Matching a wanted substitution energy within germanium-doped crystals

The task is to find, among 8 germanium-doped crystals, a crystal whose substitution energy is 2.5 eV within 0.1 eV. Calculations with PBEsol in the unnamed code treat one candidate after another. The candidates and their distances to the site's neighbours, as found in earlier calculations, are these:

```
candidate  crystal structure                                                               defect  mean distance to neighbours (Å)
AlAs               NiAs type                                           Ge-doped, cell of 48 atoms                             2.67
Cu3Sn               P6_3/mmc                                           Ge-doped, cell of 24 atoms                             2.64
Zn2PN3                Cmc2_1                                           Ge-doped, cell of 36 atoms                             1.84
Nb2Si3C5                P3m1                                           Ge-doped, cell of 40 atoms                             2.41
ThTc2Si2              I4/mmm  Ge-doped, +1.6% biaxial strain in the (001) plane, cell of 25 atoms                             2.49
MgGa2SiN4              I-42m                                           Ge-doped, cell of 40 atoms                             1.91
Ti2GaN              P6_3/mmc                                           Ge-doped, cell of 32 atoms                             2.86
MoBi6O12                 R-3                                           Ge-doped, cell of 57 atoms                             2.43
```

For germanium-doped crystals, previous calculations show a trend: as the distance to the site's neighbours rises, the substitution energy mostly falls. A larger distance to the site's neighbours therefore suggests a lower substitution energy. The first candidate is Ge-doped AlAs, with a substitution energy of 0.9 eV. This is too low, so a crystal with a smaller distance to the site's neighbours is next: Ge-doped MoBi6O12, with 2.43 Å. It gives 0.0 eV. The result for Ge-doped MoBi6O12 moved away from the target, against the rule of thumb. So the distance to the site's neighbours is not all that counts, and the search continues. Since the value falls short of the target, Ge-doped Zn2PN3 follows, with a smaller distance to the site's neighbours of 1.84 Å. It yields 3.0 eV. Based on a straight line through the last two values, the target lies at a distance to the site's neighbours of approximately 1.94 Å. The closest candidate not yet calculated is Ge-doped MgGa2SiN4, at 1.91 Å, and its result is 2.4 eV. This crystal is therefore the one sought, and the search ends after four runs.